Which of 10 crystals with the cubic perovskite structure that contain oxygen has a net spin moment per atom of 0.401 μB, to within 0.030 μB, is determined by calculating one candidate after another with r2SCAN in VASP 6.6.1. Structural relaxation was carried out with PBEsol before the calculations reported here. The candidates are listed below together with their density of states near the Fermi level, taken from earlier calculations.

| candidate | DOS within 0.2 eV of the Fermi level (states/eV per atom) |
|---|---|
| CaRuO3 | 1.0 |
| GaCoO3 | 0.6 |
| SrCoO3 | 0.6 |
| LaCoO3 | 0.8 |
| SrRuO3 | 0.2 |
| InFeO3 | 0.4 |
| SrFeO3 | 0.2 |
| AlCoO3 | 0.3 |
| BaRuO3 | 0.2 |
| LaFeO3 | 0.3 |

Among crystals with the cubic perovskite structure that contain oxygen, earlier results indicate that the net spin moment per atom is mostly smaller where the density of states near the Fermi level is higher. This trend was used in selecting candidates. A first calculation is performed for AlCoO3 and yields a net spin moment per atom of 0.004 μB. This result is too low, so a crystal with a lower density of states near the Fermi level is taken next: SrRuO3, with a density of states near the Fermi level of 0.2 states/eV per atom. It gives 0.415 μB. As this value lies within the tolerance of the target, the search among the crystals was concluded with this candidate.